For BaSrTiRuO6 (P4mm), we ask which biaxial strain in the (110) plane gives a density of 6.169 g/cm³, with a tolerance of 0.008 g/cm³, and answer it with CHGNet 0.3.0 runs in the chgnet package. Runs can be performed at -2.25, -1.5, -0.75 and 0 %, but not at any intermediate setting.

Our first run is at 0 % and gives 6.068 g/cm³. So far the value is too low. We know that stretching a crystal usually lowers its density, so the search continues with -1.5 % and obtains 6.167 g/cm³. This is within the tolerance, so the search ends here after two runs.